# Selecting a crystal with a target minimum direct gap from crystals of four elements

From 9 crystals of four elements, a crystal with a minimum direct gap of 1.85 eV, within 0.10 eV, was sought. Each candidate was calculated individually with HSE06@PBE in GPAW 26.7.0. All crystal structures had been relaxed with PBE before these calculations.

The search was guided by the known mean atomic mass of each candidate, given in the table below.

```
candidate	structure	mean atomic mass (u)
Cs2RbSn3I9	P-3m1	123.3
Mg2Hg2TeSe3	Cm	101.8
K2TaNbO6	P4mm	44.8
CsAu3SbCl	P3m1	146.8
GeSnSb4Se8	Cm	93.6
Cs3K3Br2O2	Fmmm	70.8
NaLiNb2O6	Cmmm	31.2
SiGe2SnO8	Pmmm	35.0
LaYAl2O6	R32	37.8
```

Candidates were selected using the trend found earlier for crystals of four elements: a higher mean atomic mass mostly came with a smaller minimum direct gap.

The initial candidate, GeSnSb4Se8, gave a minimum direct gap of 0.51 eV. The value was below the target. A crystal with a lower mean atomic mass, Cs3K3Br2O2 at 70.8 u, was calculated next and yielded 1.90 eV. This crystal was therefore the one sought, and the search ended.